A target formation energy among crystals that contain phosphorus

We look for a formation energy of -0.35 eV/atom, within 0.01 eV/atom, among 9 crystals that contain phosphorus. One crystal is calculated at a time. The method is PBEsol, and the program is Quantum ESPRESSO. The mean atomic masses of all candidates are known in advance. They are shown below.

| candidate | structure | mean atomic mass (u) |
|---|---|---|
| Ga5In2Sb5P2 | Cm | 89.21 |
| Al3Sb2As4P | Imm2 | 65.51 |
| Bi2P2Se3 | R-3m | 102.40 |
| Al3Ga2AsP4 | R3m | 41.92 |
| AlGa5In2P8 | P3m1 | 53.31 |
| Ga6SbAs2P3 | Cm | 65.24 |
| In5SbP4 | R3m | 81.98 |
| Al5PC3 | P6_3mc | 22.44 |
| Ga2In3As3P2 | Imm2 | 77.06 |

The choice of candidate relies on earlier results for crystals that contain phosphorus. In those results, the formation energy is mostly higher where the mean atomic mass is higher. The first crystal tried is In5SbP4, with a formation energy of -0.14 eV/atom. The result is above the target. The next candidate should have a lower mean atomic mass. That is AlGa5In2P8, at 53.31 u, which gives -0.35 eV/atom. This crystal reaches -0.35 eV/atom within the tolerance. The search stops here.